For AlF3 (R-3c), we search for the biaxial strain in the (0001) plane that brings the c-axis lattice thermal conductivity at 300 K to 22.9 W/(m K), accepting any result within 0.3 W/(m K). All runs use PBEsol in VASP 6.6.1. Runs are available at -3, -1.5, 0 and +1.5 % and at no other settings.

At 0 %, the starting point, the calculation yields 20.5 W/(m K). The result is too low, but a single run says nothing about which way to go. A second run at +1.5 % gives 18.2 W/(m K).

The linear estimate from the last two runs is about −1.6 %. The nearest setting we can use is −1.5 %, and it gives 22.8 W/(m K). The result is close enough to the target of 22.9 W/(m K), and no further runs are needed.